The question here concerns FeC2S2N2 (P-1): what biaxial strain in the (001) plane brings its maximum atomic spin moment to 1.84 μB, give or take 0.01 μB? Calculations with optB88-vdW, carried out in SIESTA, provide the answer. Before these calculations, the crystal structures had been relaxed with a different method, namely rVV10. The calculations, however, can only be carried out at -1.6, -0.8, 0, +0.8 and +1.6 %, and at no other settings.

The search opens with a run at 0 %, and the result is 1.82 μB. So far the value is below the target. To learn which way to go, we make a second run at -0.8 %, and it returns 1.80 μB. From the last two points, a straight line hits the target at about +0.80 %. Running at +0.8 %, as close as the settings allow, yields 1.84 μB. With this result inside the tolerance, the search stops, having taken three runs in total.